Searching crystals that contain rhenium for a target volume per atom

The task is to find, among 11 crystals that contain rhenium, one with a volume per atom of 18.5 Å³, to within 0.2 Å³. Each candidate is calculated separately with PBE+D3(BJ) in VASP. Each candidate's mean atomic mass is known from the start and appears in the following table.

\begin{tabular}{lrr}
\hline
candidate & structure & mean atomic mass (u) \\
\hline
ReWS4 & Cm & 83.0 \\
Re3MoSe3S5 & Pm & 87.6 \\
Re2TeSeS2 & P3m1 & 107.2 \\
ReWMo2S8 & Pm & 68.2 \\
NbRe3Se4S4 & P3m1 & 91.3 \\
TaReTeSe3 & P3m1 & 121.9 \\
ReW2S6 & Cm & 82.9 \\
HfReTe2S2 & P3m1 & 114.0 \\
Ta2ReMoTe4S4 & Pm & 106.9 \\
ReW3Se4S4 & P3m1 & 98.5 \\
NbReSn2S8 & Pmm2 & 64.4 \\
\hline
\end{tabular}

Within crystals that contain rhenium, the volume per atom has mostly been larger where the mean atomic mass is higher, according to earlier results. This rule, limited to crystals that contain rhenium, steers the choice of candidates.

First calculated is ReWS4, and the result is 17.2 Å³.

Because this is too low, we try ReW3Se4S4, which has a higher mean atomic mass (98.5 u), and obtain 18.5 Å³.

This crystal meets the target of 18.5 Å³, and the search stops after two runs.